### Tuning the volume per atom of SrPdO2 (P4/mmm) by biaxial strain in the (100) plane

Calculations with PBEsol in VASP 6.6.1 are used to determine the biaxial strain in the (100) plane at which SrPdO2 (P4/mmm) has a volume per atom of 13.665 Å³, within 0.030 Å³. Runs can be carried out at -1, 0, +1 and +2 %, and at no other settings.

For the first run, at 0 %, the value obtained is 13.847 Å³.

Given that stretching a crystal usually gives it more volume, and that the present value is too high, the setting -1 % follows. Its result is 13.662 Å³. The result is close enough to the target value of 13.665 Å³, so the search ends after two runs.